The task was to find the strain along [111] under uniaxial stress at which the birefringence of KTaO3 (cubic perovskite) reached -0.0316, within 0.0020. This was answered with calculations using PBE in VASP. Only the settings -4.5, -3, -1.5 and 0 % were accessible to the calculations.

Starting at 0 %, the calculation returned 0.0000. The opening run sat at one end of the range of settings, and its result was too high. That left settings on one side only, and the run at -1.5 % that followed gave -0.0150.

Drawing a straight line through the last two results gave about -3.2 % for the target. The run at -3 %, the nearest possible setting, gave -0.0321. This result, -0.0321 at -3 %, met the target, and the search was complete after three runs.

Below, the runs are listed in the order they were made.

| strain (%) | birefringence, extraordinary less ordinary index |
|---|---|
| 0 | 0.0000 |
| -1.5 | -0.0150 |
| -3 | -0.0321 |